Which biaxial strain in the (001) plane gives Si2GeO6 (C222) the volume per atom we want

You want to know what biaxial strain in the (001) plane brings the volume per atom of Si2GeO6 (C222) to 14.953 Å³, give or take 0.010 Å³. I find out with SevenNet-l3i5 in SevenNet. The available runs cover 0, +0.75, +1.5 and +2.25 %, with nothing in between.

The first result, at 0 %, is 14.876 Å³. The value so far is too low. Since stretching a crystal usually gives it more volume, I move to +0.75 %, which gives 14.957 Å³. It falls within the tolerance, which ends the search after two runs.